To find the biaxial strain in the (001) plane at which ZrCrN2 (P4/mmm) has a volume per atom of 10.419 Å³ (within 0.020 Å³), I ran a series of LDA calculations in CP2K 2026.2. The available settings are limited to 0, +0.75, +1.5 and +2.25 %, so the answer has to be taken from among these.

At 0 %, the calculation gives 10.279 Å³. Because stretching a crystal usually gives it more volume, and the current value is too low, the appropriate next step is +0.75 %. The run there gives 10.408 Å³. This lies within the tolerance, so the search ends here.